We seek the strain along [010] under uniaxial stress at which Ti3GeO8 (Pm) has a band gap of 2.739 eV. A deviation of 0.020 eV is accepted. The band gap is calculated with PBEsol, using GPAW. Only the settings -2, -1, 0, +1 and +2 % can be computed. Values between them are not available.

The search starts at 0 %, which gives 2.857 eV. The result lies too high. A single run cannot tell us the direction. A second run at −2 % gives 3.041 eV. On a linear estimate, the target lies at about +1.3 %. The nearest setting we can use is +1 %. There the value is 2.742 eV. The target of 2.739 eV is thus met. The search required three runs.